Among 12 crystals of space group Cm, we seek a crystal whose mean nearest-neighbour distance equals 2.7143 Å to within 0.0200 Å. Candidates are calculated one after the other with PBE, using VASP.

Known values of the mean atomic mass for the candidates are as follows.

| candidate | mean atomic mass (u) |
|---|---|
| Al2In3AsP4 | 59.7 |
| AlIn4As4P | 81.7 |
| CoCu | 61.2 |
| Nb3Mo5N8 | 54.4 |
| AlGa2P2N | 40.4 |
| Al5Ni2Cu2Ir | 57.2 |
| BiSb3PClO4 | 70.5 |
| ScAlO3 | 24.0 |
| Cd4TeSe3 | 101.8 |
| TaNb3Bi2As2 | 128.4 |
| Y5GaN6 | 49.9 |
| Rb6AlInO6 | 53.6 |

Earlier results for crystals of space group Cm show that those with a higher mean atomic mass mostly have a larger mean nearest-neighbour distance. This guides the choice of the next candidate.

Y5GaN6 is calculated first and gives 2.2000 Å.

This is too low, so a crystal with a higher mean atomic mass is taken next: Cd4TeSe3, with a mean atomic mass of 101.8 u. It gives 2.7096 Å.

Since this crystal matches the target of 2.7143 Å, the search concludes with it.